For ZrPI (single layer) I wanted the biaxial strain in its plane at which the minimum direct gap reaches 1.855 eV, within 0.006 eV. I searched for it with LDA calculations in the unnamed code. The settings are limited to 0, +1, +2 and +3 %, so any run has to use one of them.

At 0 %, the first run gave 1.779 eV. Starting from the extreme setting gave a result below the target, so there was only one direction left to go. I moved to +1 %, and the result was 1.813 eV.

A straight line through the last two runs reaches the target at about +2.2 %. The nearest setting available is +2 %, and it gave 1.843 eV. The value moved the right way, not far enough. At +3 %, further on, I got 1.872 eV. This search ended without a match. +2 % and +3 % are next to each other among the available settings, and their results enclose 1.855 eV, yet both fall outside the tolerance. I record +2 % as the closest, with 1.843 eV. Interpolating linearly between them puts the target at about +2.4 %.